**A search over the share of C replaced by P for a chosen lattice parameter c of VSiC2 (P3m1)**

For VSiC2 (P3m1), the goal is a lattice parameter c of 5.947 Å within 0.030 Å, and SevenNet-0 calculations in SevenNet are used to find the share of C replaced by P that achieves it. Because the runs could be performed only at 0, 5.56, 12.5 and 25 %, the search for the wanted value is restricted to these settings.

We begin at 5.56 %, which yields 5.412 Å. The result lies below the target, and with only one run the direction is unknown, so a second run follows at 25 %, giving 5.928 Å. This lies within the tolerance, so the search ends here.